For SiGe2Sn (I-42d), the volume per atom depends on the strain along [001] under uniaxial stress. The aim is a volume per atom of 25.44 Å³, within 0.02 Å³. We calculate it with PBE in GPAW 26.7.0. Runs are possible at -1, 0, +1 and +2 %, and at no other setting.

At 0 %, the starting point, the value is 25.55 Å³. So far the result is too high. It is known that stretching a crystal usually gives it more volume. The search therefore moves to -1 %. The value there is 25.44 Å³. That value falls within the tolerance, and the search stops here.